Here the question is at which share of Ga replaced by Al the band gap of Ga3InO6 (R3) comes to 3.379 eV (within 0.100 eV). Calculations with LDA in GPAW provide the answer. The geometries used throughout were relaxed beforehand with PBEsol, a different method from the one used for the properties. Runs are available at 0, 33.3, 66.7 and 100 % and at no other settings.

At 100 %, the starting point, the result is 3.625 eV. Because the first run was already at a limit of the range and came out too high, the remaining choices all fall on one side. 66.7 % was next in line and produced 3.052 eV. The target of 3.379 eV is bracketed by the results for 66.7 % and 100 %, adjacent settings, but both miss the tolerance. The best available choice is 100 %, giving 3.625 eV. Drawing a straight line between the two results, the target would be reached at about 86 %.